### Setting the volume per atom of BaZrO3 (cubic perovskite) by variation of biaxial strain in the (110) plane

The biaxial strain in the (110) plane giving a volume per atom of 15.079 Å³ ± 0.020 Å³ for BaZrO3 (cubic perovskite) is sought. Runs are made with rigid-ion Morse in LAMMPS. The available settings are limited to 0, +0.8, +1.6 and +2.4 %.

The search begins at 0 %, which gives 14.778 Å³.

Because stretching a crystal usually gives it more volume, and the value obtained so far is too low, the search was moved to +1.6 %. This run gave 15.081 Å³.

This falls within the tolerance, so no further settings were tried.